**Control of the mean nearest-neighbour distance of Al5GaInAs7 (Cm) by strain along [010] under uniaxial stress**

The target is a mean nearest-neighbour distance of 2.4834 Å ± 0.0005 Å for Al5GaInAs7 (Cm). The required strain along [010] under uniaxial stress is found from PBE runs in VASP. The accessible settings are restricted to -2, -1, 0, +1 and +2 %.

The run at +1 % returns 2.4934 Å. The value is too high. Since stretching a crystal usually moves its atoms apart, the next setting is -1 %, which gives 2.4882 Å. Linear estimation puts the target at about -2.8 %. The nearest setting available is -2 %, giving 2.4836 Å. This satisfies the tolerance, and the search is complete after three runs.